We search 11 films that contain silicon for a work function of 4.24 eV, within 0.06 eV, calculating one candidate at a time with PBE in VASP.

We know the mean nearest-neighbour distance of every candidate from earlier calculations. The table shows them.

```
candidate        crystal structure                    film  mean nearest-neighbour distance (Å)
TiSi(100)                     Pnma                  13.1 Å                               2.4682
Sc2Pt3Si2(010)                Pbam                  13.1 Å                               2.5486
YPt2Si2(100)                P4/nmm                   6.3 Å                               2.5455
Ta2Si(101)                  I4/mcm                   9.8 Å                               2.5863
PrAg2Si2(100)               I4/mmm                   4.2 Å                               2.5709
TiPdSi2(010)                P2_1/m                   3.5 Å                               2.4568
CoNiSi2(010)                Pmn2_1                   5.2 Å                               2.2801
OsSi(001)                    P2_13                   7.2 Å                               2.3945
HfPtSi2(010)                Pmc2_1                   6.8 Å                               2.5152
Hf2CoPtSi2(110)                  –  8 Å, Pt at the surface                               2.4210
CoIrSi2(001)                     –  9 Å, Ir at the surface                               2.3580
```

Here the mean nearest-neighbour distance helps us. For films that contain silicon, earlier results show that a larger mean nearest-neighbour distance mostly means a smaller work function, so we pick candidates accordingly.

1. The first candidate is OsSi(001), which gives 4.86 eV.
2. Since we're above the target, we try TiSi(100), with its larger mean nearest-neighbour distance of 2.4682 Å. It gives 2.95 eV.
3. A straight line through the last two results puts the target at a mean nearest-neighbour distance of about 2.4184 Å. Of the crystals left, Hf2CoPtSi2(110) comes nearest, at 2.4210 Å, and gives 4.26 eV.

That matches what we want, so this crystal is our answer.